At which thickness of a film with (001) faces does PbF2 (Pnma) reach a mean nearest-neighbour distance of 2.28 Å, within 0.01 Å? I worked this out with PBEsol calculations in GPAW 26.7.0. Runs are possible at 3.8, 7.6, 11.5 and 15.3 Å and at no setting in between.

I started at 11.5 Å, which gave 2.36 Å. Since the value was too high and a single run gives no direction, I tried 7.6 Å next and got 2.34 Å. Still short of the target after a step the right way, I tried 3.8 Å, which gave 2.28 Å. Since that falls inside the tolerance, no further runs were needed. In total it took three runs.

The table that follows lists the same runs again, in the order in which they were made.

```
thickness (Å)  mean nearest-neighbour distance (Å)
11.5                                          2.36
7.6                                           2.34
3.8                                           2.28
```